Which of 12 crystals that contain zinc has a transverse speed of sound of 3.1 km/s, within 0.1 km/s? You calculate the transverse speed of sound for one candidate at a time with MACE-MPA-0 in MACE. The following table shows, for each candidate, the mean nearest-neighbour distance that earlier calculations report.

```
candidate          mean nearest-neighbour distance (Å)
Zn4Cd3HgSe8 (R3m)                               2.5424
ZnAgP2HO7 (P-1)                                 1.5575
Zn4SiGe3O12 (R3)                                1.8955
Zn3AsP (Cmme)                                   2.4898
Zn2HgO3 (R-3m)                                  2.0826
Mg2Zn2Te3Se (R3m)                               2.6726
Mg2Zn2CdSe5 (R3m)                               2.5444
ZnHgTeSe (P3m1)                                 2.6586
MgZn3Sn2O8 (R-3m)                               2.0327
Mg3Zn4CdTe8 (Pm)                                2.7331
ZnCdSn2Sb4 (Ama2)                               2.7193
ZnCdSn2As4 (I-4)                                2.5639
```

The choice follows a trend from earlier results for crystals that contain zinc. Where the mean nearest-neighbour distance is larger, the transverse speed of sound is mostly lower.

First you compute ZnCdSn2Sb4 and get 1.4 km/s.

That is too low, so the next candidate has a smaller mean nearest-neighbour distance: Zn4SiGe3O12, with 1.8955 Å. It gives 4.1 km/s.

Joining the last two results by a straight line, you expect the target at a mean nearest-neighbour distance of about 2.2006 Å. You pick Zn2HgO3, at 2.0826 Å, and get 1.9 km/s.

From a linear estimate, the target sits at a mean nearest-neighbour distance of about 1.9805 Å. MgZn3Sn2O8, with 2.0327 Å, is the nearest candidate left and gives 3.0 km/s.

That matches the target of 3.1 km/s, and the search ends after four runs.